Question: at which pressure does the elastic constant C11 of SrCl2 (fluorite) reach 73.3 GPa, within 0.6 GPa? Calculations with PET-OMAD-S in UPET 0.3.1 are used to answer it. Only the following settings can be checked: 0, 0.5, 1 and 1.5 GPa.

First, at 0 GPa: 70.7 GPa. Run one was made at the end of the range and returned too low a value. That leaves settings on one side only. 1 GPa comes next and gives 77.7 GPa. The next setting comes from a straight line through the last two runs, which hits the target at roughly 0.37 GPa. Nearest available is 0.5 GPa, with 73.1 GPa. Since this is within tolerance, the search ends after three runs.